### Finding the biaxial strain in the (100) plane at which HfTi3VN5 (Cm) reaches a given volume per atom

At which biaxial strain in the (100) plane does the volume per atom of HfTi3VN5 (Cm) come to 9.98 Å³, within 0.02 Å³? This is found out here by a series of calculations with r2SCAN, carried out in VASP. For this question, the settings at which runs can be carried out are -1, 0, +1 and +2 %, and no others.

To begin with, a calculation is made at 0 %. It gives 9.84 Å³. So far the result is too low. It is known that stretching a crystal usually gives it more volume. Accordingly, +2 % is tried next, and 10.11 Å³ is obtained. The next setting is found with a straight line through the last two runs, which meets the target at about +1.0 %. At +1 %, the nearest setting available, a value of 9.97 Å³ is obtained. The target is therefore met within the tolerance, and the search ends here after three runs.